We sought, among 13 crystals of space group P4_2nm, a crystal with a volume per atom of 12.4 Å³, within 0.1 Å³. The volume per atom was calculated for one candidate at a time with PBE+U in VASP 6.6.1. Known values of mean atomic mass for the candidates are collected in the table below.

| candidate | mean atomic mass (u) |
|---|---|
| FeCoAgF6 | 37 |
| NaCrPdF6 | 33 |
| NbVInO6 | 39 |
| LiVNiF6 | 26 |
| LiMnRhF6 | 31 |
| LiZnCoF6 | 27 |
| MnCuF6 | 29 |
| VNiAuF6 | 47 |
| NaFePdF6 | 33 |
| MnAgRhF6 | 42 |
| NaCrCoF6 | 28 |
| CoNiCuF6 | 33 |
| NaNiRhF6 | 33 |

Among crystals of space group P4_2nm, a higher mean atomic mass has in earlier results mostly gone with a larger volume per atom. The selection of candidates was guided accordingly. For NaCrPdF6, taken first, the result is 13.6 Å³. Since the result is too high, a candidate with a lower mean atomic mass was selected, namely LiVNiF6 (26 u), which gives 11.4 Å³. Joining the last two points by a straight line suggests a mean atomic mass of roughly 29 u. We therefore calculated MnCuF6 (29 u), the closest of those left, obtaining 12.4 Å³. This is the crystal sought, identified after three runs.